Tuning the lattice parameter c of MoAs2 (C2/m) by changing the share of Mo replaced by Ta

Using PET-OMAD-S in UPET, we will search for the share of Mo replaced by Ta at which the lattice parameter c of MoAs2 (C2/m) comes to 7.6769 Å, allowing a deviation of 0.0006 Å. In this tutorial, the only settings we can run are 0, 8.33, 16.67 and 25 %.

At 8.33 %, the first run comes out at 7.6785 Å. Too high so far. One run is not enough to tell the direction, so the next calculation is at 16.67 %, giving 7.6805 Å. From the last two runs, a linear estimate puts the target at roughly 1.7 %. We take 0 %, the nearest available setting, and obtain 7.6757 Å. Since 0 % and 8.33 % are neighbouring settings and their results lie on opposite sides of 7.6769 Å, there is nothing in between to try, and neither result is within the tolerance. The best we can report is 0 %, with 7.6757 Å. Linear interpolation between the two gives about 3.6 % as the point where the target would be reached.